The lattice parameter a of Al3GaSb4 (P-43m) is to be brought to 5.984 Å, within 0.020 Å, by choosing the share of Sb replaced by As. Calculations use LDA in GPAW. Only the settings 0, 25, 50, 75 and 100 % are available for calculation.

At 75 %, the first run yields 5.749 Å. The value is too low. The direction is not yet known, so a further run is made at 25 %. It yields 5.973 Å. The deviation from 5.984 Å is within the tolerance. In total, the search took two runs.